A target surface energy among films with (11-20) faces

This record follows a search through 9 films with (11-20) faces for a surface energy of 0.244 J/m², within 0.050 J/m². Each candidate is calculated in turn with PET-MAD-S 1.6, using UPET 0.3.1.

We already have the mean nearest-neighbour distance of every candidate from earlier calculations. These values are:

```
candidate        crystal structure    film  mean nearest-neighbour distance (Å)
GeSn5C4(11-20)                 R3m   7.5 Å                                 2.17
HfTa(11-20)                   R-3m  10.6 Å                                 2.90
PtAs(11-20)              NiAs type   7.8 Å                                 2.50
GaInN2(11-20)                 P3m1   8.3 Å                                 1.96
SnPb4Te5(11-20)               R-3m   4.5 Å                                 3.01
Sb(11-20)                     R-3m  13.1 Å                                 2.87
AgAu2(11-20)                 P-3m1   7.2 Å                                 2.81
Pb3Te2Se(11-20)              P-3m1   4.6 Å                                 2.93
KYS2(11-20)                   R-3m   6.1 Å                                 2.78
```

We rely on a trend seen in earlier results for films with (11-20) faces. Those with a larger mean nearest-neighbour distance mostly have a lower surface energy.

The first candidate is GaInN2(11-20), whose surface energy comes out at 1.419 J/m².

Since the result exceeds the target, the next choice is KYS2(11-20), whose mean nearest-neighbour distance of 2.78 Å is larger. It yields 0.864 J/m².

The result lies above the target, so the search moves to a larger mean nearest-neighbour distance. SnPb4Te5(11-20), at 3.01 Å, gives 0.216 J/m².

That matches the target of 0.244 J/m², so this crystal is the one sought.